Using PBEsol in SIESTA, we searched for the shear strain between [1-100] and [11-20] giving a band gap of 3.616 eV for LaAlO3 (R-3c), to within 0.010 eV. The available runs covered 0, +0.75, +1.5 and +2.25 % and no other settings.

A first run at 0 % gave 3.777 eV. Because the first run, at an extreme setting, already gave a value that was too high, the search could only move in one direction. +0.75 % came next and gave 3.616 eV. This met the target of 3.616 eV within the tolerance after two runs in total.